Calculations with PBEsol in VASP 6.6.1 were used to find the share of Hf replaced by V at which Hf3NbO8 (C222) has a mean nearest-neighbour distance of 1.9541 Å, within 0.0060 Å. Only 0, 33.3, 66.7 and 100 % are available as settings for these runs.

A first run was made at 100 % and gave 1.9219 Å. Since the first run already used an extreme setting and its value came out too low, the search could only continue in one direction. The next run was made at 33.3 %, which gave 1.9938 Å. The last two runs, joined by a straight line, reach the target at about 70 %. The run at 66.7 %, the nearest available setting, gave 1.9527 Å. The tolerance is met by this value, so the search was concluded.